Which of 13 crystals of space group I-4 has a maximum zone-centre phonon frequency without LO shift of 402.5 cm⁻¹, within 20.0 cm⁻¹? The maximum zone-centre phonon frequency without LO shift is calculated with PBEsol in GPAW 26.7.0, one candidate at a time. Before starting, the mean atomic mass of each crystal is available, as follows.

\begin{tabular}{lr}
\hline
candidate & mean atomic mass (u) \\
\hline
ZrSnSe4 & 87.64 \\
Ga4SeC2S & 51.74 \\
InCuSn2P4 & 67.46 \\
VBS4 & 31.67 \\
CsZnPS4 & 51.07 \\
AlGa4As5 & 68.05 \\
ZrSnS4 & 56.36 \\
GaAsS4 & 45.48 \\
BiAsO4 & 57.98 \\
GaCuHg2Te4 & 130.61 \\
LaPS4 & 49.69 \\
SbPS4 & 46.83 \\
CdAgAuSiSe4 & 95.15 \\
\hline
\end{tabular}

For crystals of space group I-4, a higher mean atomic mass has mostly gone with a lower maximum zone-centre phonon frequency without LO shift in earlier results. This guides the choice here.

The first crystal calculated is Ga4SeC2S, giving 715.2 cm⁻¹. Going to a higher mean atomic mass because the value is too high: CdAgAuSiSe4, mean atomic mass 95.15 u, result 389.5 cm⁻¹. This is the crystal sought (target 402.5 cm⁻¹). Search stopped after two runs.